The question was which of 10 crystals of four elements comes to a Debye temperature of 408.2 K, within 10.0 K. I calculated the Debye temperature one candidate at a time with MACE-MPA-0 in MACE 0.3.16.

Each candidate's volume per atom was already available from earlier calculations, and the table below lists them.

| candidate | volume per atom (Å³) |
|---|---|
| La2Te2BrCl (Pmc2_1) | 29.649 |
| ZrHf2CrN4 (Pmm2) | 11.151 |
| BaNaCuO2 (C2/c) | 17.943 |
| CaTiSeO2 (P3m1) | 15.220 |
| TiNb2CN2 (P-3m1) | 10.601 |
| Sr2CuS2O (Immm) | 20.674 |
| Ta2NbCo2Cu (I4/mmm) | 14.464 |
| Ni3RuSi3Ge (R3) | 12.104 |
| LaYTi2O6 (P4/mmm) | 12.118 |
| Sc2GaIn2N5 (R3m) | 11.757 |

Among crystals of four elements, a larger volume per atom has mostly gone with a lower Debye temperature in earlier results, which helped decide which candidate to try.

For BaNaCuO2, the first one I calculated, the result was 229.1 K. Being too low, the result pointed to a crystal with a smaller volume per atom. That was ZrHf2CrN4, at 11.151 Å³, with a result of 485.6 K. On a straight line through the previous two points the target falls at a volume per atom of about 13.201 Å³. Taking the nearest candidate left, LaYTi2O6 (12.118 Å³), gave 534.1 K. The result for LaYTi2O6 moved away from the target, against the rule of thumb, so the volume per atom is clearly not all that counts. I carried on with the search from there. Being too high, the result pointed to a crystal with a larger volume per atom. That was CaTiSeO2, at 15.220 Å³, with a result of 406.1 K. That makes this crystal the one being looked for, and the search stops here.